### Finding the biaxial strain in the (0001) plane that gives Si (R-3) the wanted strain normal to the plane

Let's find which biaxial strain in the (0001) plane brings the strain normal to the plane of Si (R-3) to 0.81 %, within 0.20 %. The calculations use SCC-DFTB in DFTB+. The set of possible runs is limited to -2, -1, +1 and +2 %.

At -2 %, the first calculation comes out at 1.69 %. The value so far is too high. We know that a crystal that is stretched in a plane usually gets thinner across it, so the next setting should lie on the side that corrects this. That points to +1 %, which gives -0.75 %. Using a straight line through the two latest runs, we'd expect the target at about -0.9 %. We run the nearest setting, -1 %, and get 0.81 %. This is close enough to the target of 0.81 %, and we can stop.